Among 10 crystals of space group Pm that contain phosphorus, one with a band gap of 0.77 eV, within 0.03 eV, was sought. Candidates were calculated one after another with revPBE in GPAW 26.7.0. All structures were taken from prior relaxations with PBEsol.

The mean atomic mass of each candidate was already known and is listed below.

| candidate | mean atomic mass (u) |
|---|---|
| Ga10SbAs2P7 | 59.28 |
| Al4Sb2AsP | 57.17 |
| AlGa2InP2N2 | 46.40 |
| In2B2AsPN2 | 48.15 |
| Al2In4SbP5 | 65.82 |
| Ga5Sb2AsP2 | 72.90 |
| In6Sb2AsP3 | 91.69 |
| Ga10Sb7As2P | 86.52 |
| In4Sb2AsP | 101.09 |
| Al6Sb2AsP3 | 47.77 |

For crystals of space group Pm that contain phosphorus, earlier results indicated that the band gap was mostly smaller when the mean atomic mass was higher. Candidates were picked on that basis.

First, Ga10Sb7As2P was calculated. Its band gap came out as 0.00 eV. Too low. A lower mean atomic mass was sought, and Al6Sb2AsP3, at 47.77 u, gave 0.75 eV. It matched 0.77 eV within the tolerance, which identified it as the crystal looked for. The search took two runs.